## Biaxial strain in the (001) plane required for a given volume per atom of AlCu (C2/m)

Question: at which biaxial strain in the (001) plane does the volume per atom of AlCu (C2/m) reach 13.81 Å³, within 0.04 Å³? Calculations with EAM in LAMMPS 22 Jul 2025 are used to answer it. The settings at which a run can be performed are -2.4, -1.2, 0, +1.2 and +2.4 %, and no intermediate values are available.

Run 1 is made at 0 %. Result: 13.44 Å³. The current value is too low. Since stretching a crystal usually gives it more volume, the next run moves to +1.2 %, which gives 13.63 Å³.

The last two runs define a straight line that meets the target at about +2.3 %. At +2.4 %, the nearest setting available, the result is 13.82 Å³. This is within the tolerance of the target, and the search stops after three runs.